# Density of CoSbO4 (I-4m2) as a function of biaxial strain in the (100) plane

Calculations with PBEsol in SIESTA are used to find the biaxial strain in the (100) plane at which CoSbO4 (I-4m2) attains a density of 5.600 g/cm³, to within 0.010 g/cm³. Calculations are available only at the settings -1.6, -0.8, 0, +0.8 and +1.6 %.

The opening run is made at 0 % and gives 5.669 g/cm³. It is known that stretching a crystal usually lowers its density. As the result so far is too high, the search moves to +1.6 %, where the value is 5.533 g/cm³. A linear estimate from the last two results places the target near +0.81 %. The closest setting available, +0.8 %, yields 5.600 g/cm³. The target of 5.600 g/cm³ is thereby met within the tolerance, and the search ends after three runs.